The task is to find the strain along [010] under uniaxial stress at which MgSiN2 (Pna2_1) has a band gap of 4.12 eV, within 0.01 eV. The runs use PBE+D3 in SIESTA 5.4.2. Structures: relaxed first with PBEsol, a separate method. Only the following settings are available: -1.2, 0, +1.2 and +2.4 %.

The first run is at 0 %. It gives 4.21 eV.

A second run is needed to find the direction, since the value is too high. At +2.4 % it gives 4.12 eV. The result is close enough to the target 4.12 eV. No further run is needed.